Biaxial strain in the (0001) plane required for a given density of CrMoS4 (P-6m2)

The aim is to find the biaxial strain in the (0001) plane at which the density of CrMoS4 (P-6m2) reaches 4.558 g/cm³, within 0.009 g/cm³. This is determined by calculations with SevenNet-0+D3(BJ) in SevenNet. The runs are restricted to the settings -1.2, 0, +1.2 and +2.4 %.

At 0 %, the first calculation yielded 4.684 g/cm³. Because stretching a crystal usually lowers its density, a result that is too high indicates on which side the next setting lies. +2.4 % was therefore run, giving 4.561 g/cm³. With this result inside the tolerance, the search was concluded after two runs.